Finding a crystal with a target maximum zone-centre phonon frequency without LO shift among crystals that contain scandium

Among 13 crystals that contain scandium, I look for a maximum zone-centre phonon frequency without LO shift of 715 cm⁻¹ within 20 cm⁻¹. Each candidate is calculated in turn with PET-OMat-S in UPET.

The table gives the volume per atom of every candidate, as obtained in earlier calculations.

| candidate | volume per atom (Å³) |
|---|---|
| ScV2N2Cl (P-6m2) | 12.6 |
| Sc2GaIn2N5 (R3m) | 11.8 |
| Sc2Al3InN6 (Cm) | 10.3 |
| Y2Sc3N5 (C2/m) | 12.9 |
| Sc3In2N5 (R-3m) | 12.1 |
| ScVAlC (P-6m2) | 14.4 |
| Sc3SnN (Pm-3m) | 17.8 |
| Sc2AlGa2N5 (I4mm) | 10.3 |
| Sc3N2 (R-3m) | 14.4 |
| ScTaO4 (C2/c) | 11.3 |
| Sc2Al3GaN6 (C2/m) | 9.7 |
| ScN (rock salt) | 11.5 |
| Sc3Ta3Cd2 (P-4m2) | 20.2 |

For crystals that contain scandium, earlier results indicate that the maximum zone-centre phonon frequency without LO shift is mostly lower where the volume per atom is larger. This guides my choice.

For the first candidate, Y2Sc3N5, the calculation gives 587 cm⁻¹. Since the value is too low, the next candidate should have a smaller volume per atom. I take Sc2Al3InN6 (10.3 Å³), which yields 719 cm⁻¹. The value agrees with 715 cm⁻¹ within the tolerance, so this crystal is the answer to the search.